### Search over pressure for a target lattice thermal conductivity at 300 K in B6P (R-3m)

The aim is to find the pressure for which B6P (R-3m) has a lattice thermal conductivity at 300 K of 225.3 W/(m K), with a tolerance of 4.0 W/(m K). Each run is a calculation with PBEsol in GPAW. Keep in mind that runs exist for 0, 5, 10 and 15 GPa only.

We start at 0 GPa, which gives 198.3 W/(m K).
With the first run at the edge of the range and its value too low, there is just one direction left. We continue with 10 GPa and obtain 235.8 W/(m K).
The last two runs, joined by a straight line, point to about 7.2 GPa. The nearest available setting is 5 GPa. It gives 217.8 W/(m K).
The closest result is 217.8 W/(m K), obtained with 5 GPa. That setting and its neighbour form the pair 5 GPa and 10 GPa, whose results bracket 225.3 W/(m K) without either falling within the tolerance. A straight line between them meets the target at approximately 7.1 GPa.

The following table gathers the runs discussed above and keeps the order in which they were made.

| pressure (GPa) | lattice thermal conductivity at 300 K (W/(m K)) |
|---|---|
| 0 | 198.3 |
| 10 | 235.8 |
| 5 | 217.8 |